Finding a given volume per atom among crystals that contain ruthenium

The target is a volume per atom of 11.5 Å³, within 0.1 Å³. The candidates are 13 crystals that contain ruthenium. They are calculated one after the other with SCAN in VASP 6.6.1.

For guidance, here is the known mean atomic mass of each candidate:

```
candidate      structure  mean atomic mass (u)
Ru6SiGe2             P-6                  86.6
Ni2PdRuGe4            Pm                  76.9
RhRu3         Cu3Au type                 101.5
AlRu           CsCl type                  64.0
TiRu           CsCl type                  74.5
TiNbRuN3            P3m1                  47.3
Co2Ni2RuSi10         R3m                  41.1
IrRuSi2           P4/mmm                  87.4
AlGaRu2          Heusler                  74.7
RhRu              P4/mmm                 102.0
PtRu              P4/mmm                 148.1
NiRuSi2           P4/mmm                  54.0
RuW               P4/nmm                 142.5
```

Earlier results for crystals that contain ruthenium show that a higher mean atomic mass mostly goes with a larger volume per atom. This guides the choice among these candidates.

TiNbRuN3 is calculated first and gives 10.1 Å³. The result is below the target, so we pick a crystal with a higher mean atomic mass. This is Ru6SiGe2, with 86.6 u. It yields 13.8 Å³. By a linear estimate, the target corresponds to a mean atomic mass of about 62.2 u. Among those left, AlRu (64.0 u) is closest. The calculation gives 13.0 Å³. Above target. We move to a lower mean atomic mass and calculate NiRuSi2, at 54.0 u. This gives 11.5 Å³. The result matches the target within the tolerance. The search ends with this crystal after four runs.